Finding the pressure at which Ga3InO6 (Cm) reaches a given lattice parameter c

Question: which pressure gives Ga3InO6 (Cm) a lattice parameter c of 6.490 Å, to within 0.003 Å? Runs with VASP 6.6.1 at the PBEsol level settle it. The calculations are limited to 1.5, 3, 4.5 and 6 GPa.

First result: 6.442 Å, at 4.5 GPa. The value so far is too low. Since pressure usually shortens the lattice parameters, the next setting is 3 GPa, which gives 6.459 Å.

From a straight line through the last two runs, the estimate is 0.3 GPa. The run at 1.5 GPa, nearest to it, gives 6.489 Å. The result is within tolerance, which ends the search after three runs.